The aim is to locate the thickness of a film with (0001) faces for which the minimum direct gap of Ga2O3 (R-3c) comes to 3.208 eV within 0.020 eV, using PBEsol in Quantum ESPRESSO 7.5. The calculations can only be done at 6.7, 9, 11.2 and 13.5 Å, not at values in between.

The first run, at 13.5 Å, gives 2.840 eV.

The first run used the setting at the very end of the range, and its result was too low, so the search continued with the settings on the only side left, beginning with 9 Å. It gave 2.963 eV.

Since the value moved the right way but fell short, 6.7 Å comes next and gives 3.198 eV.

That meets the target within the tolerance, so we can stop here.

The table below lists every run from the steps above, in the order they were carried out.

```
thickness (Å)  minimum direct gap (eV)
13.5                             2.840
9                                2.963
6.7                              3.198
```